## Share of Se replaced by S as a control on the density of BeSe (zinc blende)

We ask at which share of Se replaced by S the density of BeSe (zinc blende) reaches 3.6 g/cm³, within 0.1 g/cm³, and answer with LDA calculations in GPAW. Runs are available at 0, 25, 50, 75 and 100 % and at no other setting, so the answer must be one of these.

The first run, at 25 %, gives 4.0 g/cm³. The value lies above the target. A single run gives no direction, so we add a second run at 0 %, which gives 4.4 g/cm³. If we draw a straight line through the last two results, it hits the target near 50 %. At 50 %, the nearest setting, we obtain 3.5 g/cm³. This result meets the target within the tolerance, and the search ends.